### Screening crystals that contain sulfur by transverse speed of sound

Target: transverse speed of sound of 2.86 km/s, tolerance 0.06 km/s, among 8 crystals that contain sulfur. Transverse speed of sound is computed per candidate, using PET-MAD-S 1.6 in UPET. Mean atomic mass, already available, per candidate:

\begin{tabular}{lrr}
\hline
candidate & structure & mean atomic mass (u) \\
\hline
Zn2BeSeS2 & P3m1 & 47.14 \\
Tl3AsSeS2 & Cm & 118.74 \\
Al2In2Se5S & C2 & 71.05 \\
Cs2Na2TeS & P4mm & 78.58 \\
Ge3Se2S & P-3m1 & 67.98 \\
Na2Mg2CS & P4mm & 23.11 \\
ZnCdHgS3 & P3m1 & 79.09 \\
CaWS4 & I4\_1/a & 58.69 \\
\hline
\end{tabular}

Earlier results for crystals that contain sulfur show that a higher mean atomic mass mostly comes with a lower transverse speed of sound. This guides the choice of candidate. Starting with ZnCdHgS3, the transverse speed of sound comes out as 1.81 km/s. This lies below the target. A crystal with a lower mean atomic mass is tried next: Zn2BeSeS2, at 47.14 u. The result is 3.04 km/s. Straight-line estimate for mean atomic mass: 51.82 u. Of the remaining crystals, CaWS4 (58.69 u) comes closest. Result 2.04 km/s. After three runs, the search stops here. The trend in the results and the search rule place the wanted mean atomic mass between 47.14 u and 58.69 u, and no untried crystal has a value there. The nearest was Zn2BeSeS2's, at 3.04 km/s.